At what biaxial strain in the (010) plane does the Fermi velocity of TiTaN2 (Imm2) come to 2.414 ×10⁵ m/s, within 0.005 ×10⁵ m/s? To find out, calculations were run with PBE in GPAW 26.7.0. Calculations are available only at the settings 0, +1, +2 and +3 %.

The first run, at +3 %, gives 2.309 ×10⁵ m/s. The result of the first run, made at an end of the range, is too low. Only settings on one side are left, and +1 % comes next, giving 2.369 ×10⁵ m/s. A straight line through the last two runs reaches the target at about −0.5 %. The nearest available setting is 0 %, which gives 2.412 ×10⁵ m/s. This is close enough to the target of 2.414 ×10⁵ m/s, and the search stops.